### Identification of a crystal with a specified minimum direct gap among crystals of three elements

Among 13 crystals of three elements, a crystal with a minimum direct gap of 0.9 eV (tolerance 0.2 eV) was sought. Each candidate was calculated in turn with PBEsol+D3 in GPAW 26.7.0. Values of volume per atom for all candidates, taken from previous calculations, were as follows.

```
candidate	volume per atom (Å³)
AlGa2As3 (I-4m2)	22.633
Al6AsP5 (P3m1)	20.643
AlB3As4 (Amm2)	15.728
NaClF2 (R-3m)	15.158
Ga2TeSe (P-3m1)	26.350
BaClF (P4/nmm)	22.341
Cd3Te2Se (I-4m2)	30.822
Na3SbS4 (I-43m)	21.870
Si2N2O (Cmc2_1)	11.921
CsNa2Sb (Heusler)	31.062
LaInO3 (cubic perovskite)	13.828
Na3AsS4 (I-43m)	20.803
Ga4AsP3 (P-43m)	20.859
```

For crystals of three elements, earlier results indicated that the minimum direct gap was mostly smaller where the volume per atom was larger. The search made use of this.

Run one was done for Cd3Te2Se and gave 0.6 eV. Since the value fell short of the target, Ga2TeSe was chosen for its smaller volume per atom of 26.350 Å³. The result was 0.4 eV. The rule of thumb failed for Ga2TeSe, whose result moved further from the target. The volume per atom was clearly not the only influence, and the search proceeded. To bring the value up, a smaller volume per atom was needed. AlGa2As3, at 22.633 Å³, was calculated and returned 0.9 eV. This crystal matched the requirement, and the search ended after three runs.